# Setting the volume per atom of CoNi3Si2 (P2_1/m) through the biaxial strain in the (001) plane

The aim here is to find the biaxial strain in the (001) plane that gives CoNi3Si2 (P2_1/m) a volume per atom of 10.72 Å³ within 0.02 Å³. All calculations were done with LDA in SIESTA 5.4.2. Only 0, +1.2, +2.4 and +3.6 % can be used as settings.

A first run at 0 % results in 10.31 Å³. I found the value to be too low. As stretching a crystal usually gives it more volume, the next setting to try was +2.4 %, and it gave 10.59 Å³. Drawing a straight line through the two most recent results puts the target at roughly +3.5 %. The nearest setting I can use is +3.6 %. It gives 10.73 Å³. This is within the tolerance of the target, so I stopped the search here.